Let us find the share of Co replaced by Pd at which TiV3Co4Si4 (Pm) reaches a lattice parameter a of 5.933 Å, to within 0.010 Å. We try settings one at a time, calculating each with VASP 6.6.1 at the PBEsol level. Only the settings 0, 25, 50, 75 and 100 % are open to us, so we work with these.

We start at 100 %. The result is 6.120 Å. We began at one end of the range and got a value above the target. The search can only continue in one direction now. Trying 75 % gives 6.104 Å. We moved in the right direction, just not far enough. The next run, at 50 %, gives 6.056 Å. Still short of the target after a step in the right direction. We try 25 %, further on, and get 6.003 Å. The direction was right, so we continue further, to 0 %. The result is 5.929 Å. That is close enough to the target of 5.933 Å, and we can stop. Interpolated between the calculated points, the exact value of 5.933 Å falls near 1.4 %.